**Screening of crystals of space group P-3m1 for a set effective electron mass**

Among 8 crystals of space group P-3m1, a crystal with an effective electron mass of 0.338 mₑ, within 0.010 mₑ, is sought. Each effective electron mass comes from a PBE calculation in Elk, done one candidate after another. Relaxation of the structures had been done with PBEsol in advance. For the candidates, earlier calculations provide the band gap listed here.

| candidate | band gap (eV) |
|---|---|
| CaZn2As2 | 0.498 |
| In2O3 | 0.748 |
| Sc3C2Cl | 0.434 |
| ScInN2 | 0.725 |
| Li2ZrN2 | 1.750 |
| Mg3P2 | 1.198 |
| CaMg2As2 | 1.214 |
| CaCd2As2 | 0.354 |

For crystals of space group P-3m1, earlier results indicate that the effective electron mass is mostly larger where the band gap is larger, which informs the choice of candidate.

The first candidate is CaZn2As2, with an effective electron mass of 0.196 mₑ. Since the result is too low, In2O3 is chosen for its larger band gap (0.748 eV). It gives 0.129 mₑ. With In2O3, the result moved away from the target, against expectation from band gap. Other factors play a part, and the search goes on. Since the result is too low, CaMg2As2 is chosen for its larger band gap (1.214 eV). It gives 0.370 mₑ. A straight line through the last two results puts the target at a band gap of about 1.152 eV. Of those left, Mg3P2 comes nearest (1.198 eV), and it gives 0.339 mₑ. With the target of 0.338 mₑ met within the tolerance, this crystal is the one that was looked for.